Our search covers 13 crystals that contain phosphorus. The target is a density of states near the Fermi level of 0.191 states/eV per atom with a tolerance of 0.040 states/eV per atom. Each step is one calculation with TPSS in Quantum ESPRESSO. These results rest on structures relaxed with r2SCAN, which is another method than the one used here. The mean atomic mass of every candidate is known beforehand and is shown below.

| candidate | mean atomic mass (u) |
|---|---|
| MoP2 (C2/m) | 52.6 |
| Ca2LaPC (P4mm) | 52.4 |
| WP (WC type) | 107.4 |
| WP (zinc blende) | 107.4 |
| BP (rock salt) | 20.9 |
| MoP (NiAs type) | 63.5 |
| WP (rock salt) | 107.4 |
| BP (WC type) | 20.9 |
| WP (NiAs type) | 107.4 |
| BP (NiAs type) | 20.9 |
| Ta2NbMoP4 (P3m1) | 84.3 |
| TaP (rock salt) | 106.0 |
| Li2AgP (P6_3/mmc) | 38.2 |

A trend from earlier results guides the choice. Among crystals that contain phosphorus, those whose mean atomic mass is higher mostly have a density of states near the Fermi level that is higher. Our first calculation is for MoP. The density of states near the Fermi level is 0.424 states/eV per atom. That is too high, so next we pick a crystal with a lower mean atomic mass: Li2AgP, at 38.2 u. It gives 0.070 states/eV per atom. Following the straight line through the last two results leads to a mean atomic mass near 46.8 u. The best match left is Ca2LaPC, at 52.4 u. Its value is 0.074 states/eV per atom. That is too low, so next we pick a crystal with a higher mean atomic mass: MoP2 (C2/m), at 52.6 u. It gives 0.242 states/eV per atom. Let us take stock. The results so far, combined with the rule that guided our choices, say that the crystal we seek should have a mean atomic mass between 52.4 u and 52.6 u. Checking the list of untried candidates, we find none in this range. The search therefore ends without a find. For comparison, the closest value seen across four runs was 0.242 states/eV per atom, for MoP2 (C2/m).